## Control of the density of TiCu (P4/nmm) through the biaxial strain in the (110) plane

Using SevenNet-l3i5 in SevenNet, we searched for the biaxial strain in the (110) plane at which TiCu (P4/nmm) has a density of 6.328 g/cm³, within 0.020 g/cm³. Only -3, -1.5, 0, +1.5 and +3 % are available as settings for the runs.

The run at 0 % gives 6.431 g/cm³. It is known that stretching a crystal usually lowers its density. The result so far was too high, so the next setting was +3 %. This gave 6.252 g/cm³. From a straight line through the last two results, the target lies at about +1.7 %. At +1.5 %, the closest setting, the value is 6.341 g/cm³. The search stops here, since the result matches 6.328 g/cm³ within the tolerance.